**The ionisation energy of single layers: a screening study**

Among 12 single layers, a crystal with an ionisation energy of 7.423 eV, within 0.100 eV, is sought. Each candidate is calculated in turn with rev-vdW-DF2 using VASP 6.6.1.

Values of band gap for all candidates are available from previous calculations:

```
candidate    band gap (eV)
Ga2Se5                 1.4
InBr3                  2.8
Ge4TeSe3               1.0
CrBr3                  1.5
Sn2BiSb3Te8            0.7
YBrO                   4.6
GeSnPI                 1.1
SnS2                   1.5
Tl4O3                  1.1
Sb4Te5Se               0.6
ZrHf4S10               1.1
NiCl2                  1.0
```

Earlier results for single layers show that a larger band gap mostly comes with a higher ionisation energy. This trend guides the choice of candidates.

First, NiCl2 is calculated. Its ionisation energy is 6.648 eV. This is below the target, so the next candidate has a larger band gap: CrBr3, with a band gap of 1.5 eV. It gives 6.385 eV. Against the rule of thumb, CrBr3 moved the result away from the target. The band gap is therefore not the only factor, and the search goes on. Since the value falls short of the target, a crystal with a larger band gap is chosen next. This is InBr3, at 2.8 eV, which gives 7.413 eV. This crystal therefore meets the criterion, and the search stops after three runs.